## Energy of the first bright exciton of PF3 (P6_3) as a function of pressure

Calculations with HSE06+BSE in VASP 6.6.1 are used to find the pressure at which PF3 (P6_3) has an energy of the first bright exciton of 5.48 eV, within 0.03 eV. The crystal structures had been relaxed beforehand with rev-vdW-DF2. Only the settings 0, 1, 2, 3 and 4 GPa are available for runs.

The initial calculation is performed at 1 GPa and yields 5.09 eV. A second run at 0 GPa is needed, because the first value is too low and one run gives no direction. It yields 4.75 eV. The last two runs, joined by a straight line, point to about 2.1 GPa. The nearest setting that can be used is 2 GPa, where 5.28 eV is found. A linear estimate from the last two runs places the target at about 2.8 GPa. The run is made at 3 GPa, the nearest available setting, and gives 5.42 eV. The last step went the right way but not far enough, so 4 GPa, further on, is run next. It gives 5.50 eV. This lies within the tolerance of the target, and the search is stopped here.